Find which of 8 crystals of three elements has a minimum direct gap within 0.100 eV of 1.472 eV. Each candidate is calculated in turn, using mBJ in VASP. All structures were first relaxed using PBE+D3(BJ). Each candidate's mean atomic mass is already available and is listed here.

| candidate | structure | mean atomic mass (u) |
|---|---|---|
| CdPbO2 | P2_1/m | 87.9 |
| In2TeSe | R3m | 109.1 |
| HfPtS4 | P2/m | 83.6 |
| AlHO2 | Cmc2_1 | 15.0 |
| Ga2SeS | P6_3mc | 62.6 |
| W3MoS8 | Pmm2 | 75.3 |
| SiCO4 | Cmmm | 17.3 |
| GeSiC2 | P-6m2 | 31.2 |

In earlier results for crystals of three elements, the mean atomic mass and minimum direct gap mostly move in opposite directions, a higher mean atomic mass going with a smaller minimum direct gap. This shapes the choice.

Starting with Ga2SeS, the calculated minimum direct gap is 2.255 eV.

Since the value exceeds the target, we choose a higher mean atomic mass: W3MoS8 (75.3 u), which gives 1.610 eV.

From the last two results, a straight line places the target at about 78.0 u in mean atomic mass. We take HfPtS4 (83.6 u) and obtain 1.501 eV.

That matches the target within the tolerance, and the search is complete after three runs.